Here the aim is to find, among 8 crystals that contain zinc, one with an effective electron mass of 0.11 mₑ, within 0.01 mₑ. The calculations use PBEsol in Quantum ESPRESSO and cover one candidate at a time. The table below lists the minimum direct gap of each candidate. These values come from earlier calculations.

| candidate | structure | minimum direct gap (eV) |
|---|---|---|
| ZnCdSnTe3 | P3m1 | 1.05 |
| Y4MgZnS8 | F-43m | 1.04 |
| ZnSnO3 | Amm2 | 0.37 |
| CaZnO2 | Pmmn | 2.91 |
| ZnCd2Te2Se | P3m1 | 0.32 |
| VZn2AsO7 | C2/m | 2.53 |
| MgZnSi2O6 | Cm | 3.47 |
| ZnCd3Te4 | Pm | 0.69 |

For crystals that contain zinc, a larger minimum direct gap mostly goes with a larger effective electron mass. The search uses this as a guide.

The search starts with VZn2AsO7. It gives 2.56 mₑ. The value is too high. So the search moves to a smaller minimum direct gap. The next candidate is ZnCd2Te2Se (0.32 eV), which gives 0.05 mₑ. On a straight line through the last two points, the target lies at a minimum direct gap of about 0.37 eV. ZnSnO3, with 0.37 eV, is nearest among those left. Its result is 0.23 mₑ. The search ended without a match. From the results so far and the search rule, the wanted crystal should have a minimum direct gap between 0.32 eV and 0.37 eV. None of the untried candidates lies in that range. The closest result was that of ZnCd2Te2Se, with 0.05 mₑ.